### The defect formation energy of point defects in crystals that contain manganese: locating a crystal with a wanted value

Here it is shown how one of 9 point defects in crystals that contain manganese can be found with a defect formation energy within 0.1 eV of 1.4 eV. Each calculation is made with PBE in VASP and covers a single candidate. Before the search is started, the known values of outward shift of the neighbours for the candidates are listed, taken from earlier calculations.

| candidate | crystal structure | defect | mean outward shift of neighbours (Å) |
|---|---|---|---|
| MnCo2Ge | Heusler | Co vacancy, cell of 31 atoms | -0.09 |
| Mg3MnTe4 | P-4m2 | Mn vacancy, cell of 31 atoms | 0.00 |
| Ti2MnNiO6 | R3 | Ti vacancy (3-fold site), cell of 39 atoms | 0.26 |
| MnPtSb | half-Heusler | Pt vacancy, cell of 23 atoms | -0.11 |
| MnIn2FeO6 | P-6m2 | O vacancy (next to 3 Mn), cell of 29 atoms | 0.12 |
| Na2MnZnSb2 | P-4m2 | Na vacancy, cell of 23 atoms | -0.01 |
| MnGa2O4 | spinel | Ga vacancy, cell of 27 atoms | 0.24 |
| MnPd | CsCl type | Mn-on-Pd antisite, cell of 32 atoms | 0.01 |
| Li2MnCl4 | I4/mmm | Cl vacancy (5-fold site), cell of 27 atoms | 0.25 |

From earlier results it is known that, for point defects in crystals that contain manganese, the defect formation energy is mostly higher when the outward shift of the neighbours is larger. This rule, which is limited to point defects in crystals that contain manganese, is followed here.

1. A value of 3.4 eV is obtained for the O vacancy in MnIn2FeO6, the first candidate.
2. A smaller outward shift of the neighbours should bring the value down, so the Na vacancy in Na2MnZnSb2 is chosen, with -0.01 Å. Its result is 1.3 eV.

With this crystal the target is reached, so no further candidates need to be calculated.